# Matching a required electronic permittivity within crystals that contain tantalum

The task is to find, among 13 crystals that contain tantalum, one whose electronic permittivity is 5.56 within 0.09. The electronic permittivity comes from PBEsol calculations in VASP, run for one candidate at a time. The band gap of each candidate is already known from earlier calculations:

```
candidate   structure  band gap (eV)
TaAlO4           C2/m          4.092
Ba2LaTaO6        C2/m          3.585
Na2TaNbO6       Fm-3m          1.896
BaTaSbO6        F-43m          2.561
LiTa2AgO6         R32          1.907
Sc2TaNbO8        Immm          2.240
TaCu3Se2S2       Cmm2          1.647
YTaO4            P2_1          3.063
K3TaO8          I-42m          3.159
Ta2CdO6          C2/m          3.665
BaLi2Ta2O7     I4/mmm          2.150
K2TaNbO6         I4mm          1.780
TaGaO4           P2/c          3.462
```

In earlier results for crystals that contain tantalum, the band gap and the electronic permittivity mostly move in opposite directions. A larger band gap therefore points to a lower electronic permittivity, and that guides the choice. For TaAlO4, the first candidate, the result is 3.93. The result is below the target, so I moved to a crystal with a smaller band gap, namely BaTaSbO6 at 2.561 eV. It gives 4.70. To bring the value up, the next candidate has a smaller band gap: Na2TaNbO6 (1.896 eV). The result is 5.69. From the last two results, the linear estimate is a band gap of about 1.983 eV. Among those left, LiTa2AgO6 is nearest with 1.907 eV. It gives 6.27. The result for LiTa2AgO6 moved away from the target, against the rule of thumb, so the band gap is not all that matters here. The search goes on. To bring the value down, the next candidate has a larger band gap: Sc2TaNbO8 (2.240 eV). The result is 5.59. With this result inside the tolerance, the search is complete after five runs.